Goal: find the strain along [11-20] under uniaxial stress at which Mg3ZnO4 (R-3m) has a volume per atom of 9.825 Å³, within 0.005 Å³. We use MACE-MPA-0 calculations in MACE 0.3.16. The data set covers -1, -0.5, 0, +0.5 and +1 % and no other settings.

We start at 0 %. This gives 9.775 Å³.

The current value is too low. The next setting is +0.5 %, because stretching a crystal usually gives it more volume. The result is 9.801 Å³.

A straight line through the last two runs reaches the target at about +0.96 %. The nearest available setting is +1 %. It gives 9.828 Å³.

This matches the target of 9.825 Å³ within the tolerance. The search stops after three runs.